Screening crystals of space group Cm by entropy at 298 K

The aim was to find, among 14 crystals of space group Cm, one whose entropy at 298 K is 47.2 J/(K·mol of atoms) to within 1.0 J/(K·mol of atoms), calculating candidates one after another with PBEsol in VASP 6.6.1.

Earlier calculations provide the mean nearest-neighbour distance for the candidates, as summarised in the table.

| candidate | mean nearest-neighbour distance (Å) |
|---|---|
| Tl2Bi2TeSe3 | 3.019 |
| B6Sb5As | 2.180 |
| Zn3CdO4 | 1.996 |
| Ga3AlN4 | 1.919 |
| Mg3ZnO4 | 2.009 |
| Cs3RbPd2C4 | 2.198 |
| ScGa3N4 | 1.961 |
| Cd4TeSe3 | 2.660 |
| Al2GaAs2P | 2.396 |
| Na2In2Se3S | 2.764 |
| Zn3CdSe4 | 2.466 |
| Y2Tl2TeS3 | 2.875 |
| Zn3CdS4 | 2.346 |
| Ba2Mg4SbAs3 | 2.834 |

The choice is guided by earlier results for crystals of space group Cm, in which a larger mean nearest-neighbour distance mostly came with a higher entropy at 298 K.

The search began with B6Sb5As, with a result of 19.9 J/(K·mol of atoms).

This is too low, so we turned to a crystal with a larger mean nearest-neighbour distance: Tl2Bi2TeSe3, whose mean nearest-neighbour distance is 3.019 Å, gives 52.0 J/(K·mol of atoms).

A straight line through the last two results puts the target at a mean nearest-neighbour distance of about 2.894 Å. Of the remaining candidates, Y2Tl2TeS3 (2.875 Å) comes nearest, and it gives 42.2 J/(K·mol of atoms).

Taken together, the results so far and the rule guiding the search place the wanted crystal at a mean nearest-neighbour distance between 2.875 Å and 3.019 Å, but none of the remaining untried candidates falls in that range. The closest result was that of Tl2Bi2TeSe3, at 52.0 J/(K·mol of atoms), so the search ends here after three runs without a match.